Adjustment of biaxial strain in the (100) plane to reach a specified volume per atom for W4Se5S3 (Cm)

This search addresses the biaxial strain in the (100) plane at which W4Se5S3 (Cm) attains a volume per atom of 18.6 Å³ (tolerance 0.1 Å³), using the unnamed plane-wave code at the PBE+D3(BJ) level. Only the settings -3.6, -2.4, -1.2 and 0 % were accessible to the calculations.

A value of 19.0 Å³ results from the initial calculation at 0 %.

The current value was too high. Given that stretching a crystal usually gives it more volume, a run at -1.2 % was carried out, and 18.6 Å³ was found. The result falls within the tolerance, and the search was terminated at this point.